Here the question is which of 11 crystals that contain tin has a volume per atom of 28.2 Å³, within 0.5 Å³. To answer it, I calculate the volume per atom with PBEsol in VASP 6.6.1, one crystal at a time. The table below gives the mean atomic mass of each candidate, which is known in advance.

<table>
<tr><th>candidate</th><th>structure</th><th>mean atomic mass (u)</th></tr>
<tr><td>CuAgPtSn</td><td>F-43m</td><td>121.3</td></tr>
<tr><td>Ge3SnSe4</td><td>R3m</td><td>81.6</td></tr>
<tr><td>SnPb2SeS2</td><td>Imm2</td><td>112.7</td></tr>
<tr><td>CdHg2SnTe4</td><td>P4/mmm</td><td>142.8</td></tr>
<tr><td>ZrHfSnSe6</td><td>P3m1</td><td>95.8</td></tr>
<tr><td>InAgSn</td><td>half-Heusler</td><td>113.8</td></tr>
<tr><td>Cs6ZnSnSe6</td><td>Cm</td><td>104.0</td></tr>
<tr><td>Si3Sn</td><td>P1</td><td>50.7</td></tr>
<tr><td>Sc5Sn3</td><td>P6_3/mcm</td><td>72.6</td></tr>
<tr><td>NbW2Si5Sn</td><td>Cm</td><td>80.0</td></tr>
<tr><td>SiSn4C3</td><td>P3m1</td><td>67.4</td></tr>
</table>

Within crystals that contain tin, the earlier data show that a higher mean atomic mass usually means a larger volume per atom. This guides which crystal I look at next.

1. I start with NbW2Si5Sn, whose volume per atom comes out as 14.7 Å³.
2. Since the value is too low, I choose a crystal with a higher mean atomic mass, namely CdHg2SnTe4 at 142.8 u. Its result is 28.0 Å³.

So this is the crystal the search was after, and I stop here.